Calculations with rSCAN in GPAW are made one candidate at a time to find which of 8 crystals that contain platinum has a Fermi velocity of 7.886 ×10⁵ m/s, within 0.100 ×10⁵ m/s. The calculations used structures previously relaxed with PBE+D3(BJ). Known values of mean atomic mass for all candidates are given below.

```
candidate          mean atomic mass (u)
PtSn2 (I4/mmm)                    144.2
PtPb2 (I4/mmm)                    203.2
PtSe2 (CdI2 type)                 117.7
PtAs2 (I4/mmm)                    115.0
PtTe2 (CdI2 type)                 150.1
PtSb2 (I4/mmm)                    146.2
PtBi2 (I4/mmm)                    204.3
PtTeSe (P3m1)                     133.9
```

Among crystals that contain platinum, those with a higher mean atomic mass have mostly had a higher Fermi velocity in earlier results, and the search uses this as a guide.

The calculation for PtTeSe, chosen first, gives a Fermi velocity of 5.458 ×10⁵ m/s.

Too low. Moving to a higher mean atomic mass, the next candidate is PtPb2 (203.2 u), with a result of 7.839 ×10⁵ m/s.

The search ends here, since this crystal meets the target within the tolerance.